The band gap of Li2BrCl (P3m1) is to be brought to 5.533 eV, within 0.020 eV, by varying the thickness of a film with (11-20) faces. Each run is a PBEsol calculation in the unnamed code. The accessible settings are limited to 4, 8, 12 and 16 Å.

The search starts at 12 Å, which gives 5.209 eV. Too low. With one run the direction is unknown, so a second run is made at 16 Å. It gives 5.161 eV. Since the last step led away from the target, the search turns to 4 Å, which gives 5.543 eV. That is within the tolerance. The search stops here, after three runs.